### Selecting from crystals that contain silicon by formation energy

Of 11 crystals that contain silicon, one was sought with a formation energy of -0.73 eV/atom, within 0.10 eV/atom. The formation energy was calculated candidate by candidate, using PBEsol in the unnamed code.

Known from previous calculations, the volume per atom of the candidates was as follows.

| candidate | volume per atom (Å³) |
|---|---|
| TiSiC (I-4m2) | 11.544 |
| Ti4CoNi3Si4 (Pm) | 12.752 |
| Si3GeO8 (P2/m) | 8.233 |
| SiGe2Sn (P3m1) | 24.896 |
| Ni8Si7Ge (Pm) | 11.967 |
| Mg4SiSnO8 (F-43m) | 10.429 |
| Pt2Si (P-62m) | 14.367 |
| Nb4AlSiN2 (P-6m2) | 13.487 |
| Mo2SiGe (Heusler) | 14.272 |
| Zn3SiGe2P6 (C2) | 19.328 |
| Si5GeN8 (R-3m) | 8.566 |

Earlier results for crystals that contain silicon showed that those with a larger volume per atom mostly had a higher formation energy. This guided the choice of candidates.

1. A first calculation on Zn3SiGe2P6 gave a formation energy of -0.22 eV/atom.
2. Since the value was too high, the next candidate needed a smaller volume per atom. Mo2SiGe, at 14.272 Å³, was run and gave -0.06 eV/atom.
3. The result for Mo2SiGe moved away from the target, against the rule of thumb, so the volume per atom was not all that counted. The search went on. Result too high. Moved to a smaller volume per atom with Mg4SiSnO8 (10.429 Å³): -2.54 eV/atom.
4. From a straight line through the last two points, the target lay at a volume per atom of about 13.234 Å³. Nb4AlSiN2, at 13.487 Å³, was the closest match left, and it gave -0.82 eV/atom.

The value fell within the tolerance, so the search ended with this crystal.